Searching among crystals that contain silicon for a crystal with a set minimum direct gap

Using PBE in GPAW 26.7.0, I calculate the minimum direct gap of 12 crystals that contain silicon one at a time until one reaches 2.00 eV within 0.20 eV.

The mean nearest-neighbour distance of each candidate is known from earlier calculations and is listed below.

```
candidate  structure  mean nearest-neighbour distance (Å)
YTaSi2O8       I-4m2                                1.738
SnSiO4          P6_3                                1.688
SiSn6O8       P6_3mc                                1.957
Si5GeC6         P31m                                1.905
Zn2SiGeN4         Pc                                1.864
Sr6SiGeO2       Pmma                                2.689
SiSnC2         P-4m2                                1.997
HfSiC2           R3m                                1.981
TiSi4GeN8      F-43m                                1.906
Si5GeSn2        Cmm2                                2.465
HfSiO4            C2                                1.716
Rb2SiF6        Fm-3m                                2.022
```

For crystals that contain silicon, earlier results link a larger mean nearest-neighbour distance to a lower value of minimum direct gap in most cases. I pick candidates with this in mind.

My first run is for HfSiC2, and the result is 1.26 eV. Too low, so I move to a smaller mean nearest-neighbour distance and pick Zn2SiGeN4 (1.864 Å). The result is 2.61 eV. A linear estimate from the last two results gives a mean nearest-neighbour distance of roughly 1.917 Å. The closest remaining candidate is TiSi4GeN8 (1.906 Å), which yields 3.08 eV. The rule of thumb fails for TiSi4GeN8: its result is further from the target. So the mean nearest-neighbour distance does not settle it, and I keep searching. We are above the target, so we move to SiSn6O8, with a larger mean nearest-neighbour distance of 1.957 Å. Its result is 1.90 eV. The result lies within the tolerance, so this crystal is the one sought.